For BN (P6_3/mmc), we look for the strain along [1-100] under uniaxial stress that brings the transverse strain to 0.070 %, within 0.010 %. Each setting is calculated with rev-vdW-DF2, using VASP. The calculations are limited to -1.6, -0.8, +0.8 and +1.6 %, and no other settings are possible.

A first calculation at +0.8 % gives -0.067 %.

So far the result is too low. From physics we know that a crystal that is stretched in one direction usually shrinks across it. Following that, the next run is at -0.8 %, which gives 0.069 %.

The run at -0.8 % gives 0.069 %, close enough to 0.070 %. The search is finished after two runs.